**Adjustment of biaxial strain in the (0001) plane to reach a target band gap in GaN (wurtzite)**

To establish the biaxial strain in the (0001) plane that gives GaN (wurtzite) a band gap of 1.549 eV, within 0.020 eV, a series of revPBE calculations is run in ABINIT. All calculations used structures that had previously been relaxed with PBE. Calculations are available only at 0, +1.2, +2.4 and +3.6 %.

Starting at 0 %, the calculation gives 1.837 eV.
A value that is too high at the very edge of the range leaves only one direction open. Accordingly, +1.2 % is tried next, with a result of 1.703 eV.
A linear estimate from the last two runs places the target at about +2.6 %. The run is made at +2.4 %, the nearest available setting, and gives 1.537 eV.
This lies within the tolerance, and no further runs are required.